The task is to find the biaxial strain in the (0001) plane that brings the volume per atom of MoSe2 (R3m) to 19.070 Å³, within 0.040 Å³. Each run uses LDA in Quantum ESPRESSO. Only the settings -3, -2, -1 and 0 % are available for this search.

At 0 %, the first calculation gives 19.321 Å³. So far the result is too high, and stretching a crystal usually gives it more volume. The next run therefore uses −1 % and yields 19.083 Å³. This meets the target of 19.070 Å³ within the tolerance, so no further run follows.